## Search over biaxial strain in the (001) plane for the volume per atom of Si7C (Amm2)

Looking for the biaxial strain in the (001) plane that gives Si7C (Amm2) a volume per atom of 16.6 Å³ (within 0.1 Å³). Using r2SCAN in VASP. Settings are limited to -3.6, -2.4, -1.2 and 0 %. Other values cannot be run.

At 0 % the value is 17.4 Å³. −1.2 % is next, because stretching a crystal usually gives it more volume and the value so far is too high. It gives 17.1 Å³.

A line through the last two points hits the target near −3.2 %. Closest option is −3.6 %. Got 16.6 Å³. This meets the target of 16.6 Å³. Done after three runs.

Here are the runs in the order they were done.

| strain (%) | volume per atom (Å³) |
|---|---|
| 0 | 17.4 |
| −1.2 | 17.1 |
| −3.6 | 16.6 |